We want to find the pressure at which CdSe (zinc blende) has a band gap of 0.51 eV, allowing 0.01 eV either way. Each run is a calculation with PBEsol in Quantum ESPRESSO 7.5. Runs are available at 0, 2, 4, 6 and 8 GPa and at no other settings.

To begin, we try 0 GPa. The result is 0.45 eV. The value from the first run, made at the end of the range, is too low. The remaining settings all lie on one side, so 4 GPa comes next. It yields 0.57 eV.

The straight line through our last two points crosses the target near 2.0 GPa. Running at 2 GPa, the closest setting, gives 0.51 eV. This is within the tolerance of the target, so the search ends here after three runs.